The question here is which biaxial strain in the (001) plane brings the density of GaRu (CsCl type) to 10.75 g/cm³ within 0.02 g/cm³, and we address it with PBEsol in VASP 6.6.1. Because the runs could be performed only at -1.5, -0.75, 0, +0.75 and +1.5 %, the search for the wanted value is restricted to these settings.

The first run, at +0.75 %, gives 10.53 g/cm³. The value so far was too low. Because stretching a crystal usually lowers its density, the next run used -0.75 %, which gave 10.68 g/cm³. A straight line through the last two runs reaches the target at about -1.45 %. The nearest available setting is -1.5 %, which gives 10.75 g/cm³. This lies within the tolerance, so the search ends here.